# Search among crystals of the Cu3Au type for a crystal with the wanted lattice parameter a

This search looks for a crystal with a lattice parameter a of 4.1508 Å, within 0.0300 Å, among 8 crystals of the Cu3Au type. Each candidate in turn gets an rSCAN calculation in GPAW. For all candidates, the mean atomic mass is available beforehand, as listed below.

| candidate | mean atomic mass (u) |
|---|---|
| LaIn3 | 121 |
| LuGa3 | 96 |
| ScIn3 | 97 |
| NaIn3 | 92 |
| VZn3 | 62 |
| LuAl3 | 64 |
| VPd3 | 93 |
| YIn3 | 108 |

For crystals of the Cu3Au type, earlier results indicate that the mean atomic mass and the lattice parameter a mostly rise together. The search therefore picks candidates by their mean atomic mass.

For the first candidate, LaIn3, the calculation yields a lattice parameter a of 4.7593 Å. The result lies above the target. We move to a lower mean atomic mass and take NaIn3 (92 u), which yields 4.6466 Å. To bring the result down toward the target, we choose a lower mean atomic mass: LuAl3 with 64 u, giving 4.1653 Å. That identifies the crystal in question, which ends the search after three runs.